The task is to find the biaxial strain in the (001) plane at which BaSrZr2O6 (Amm2) has a strain normal to the plane of 0.764 %, within 0.080 %. Calculations with PBEsol in VASP 6.6.1 provide the answer. For this task, you pick your runs from -1, -0.5, +0.5 and +1 % and from nothing else.

The search begins at +0.5 %, which gives -0.382 %. So far the result is too low. We know that a crystal that is stretched in a plane usually gets thinner across it. This tells us which side to search, and the next run uses -1 %, which gives 0.788 %. The value is within the tolerance, and the search ends after two runs. An interpolation between the runs puts exactly 0.764 % at about -0.969 %.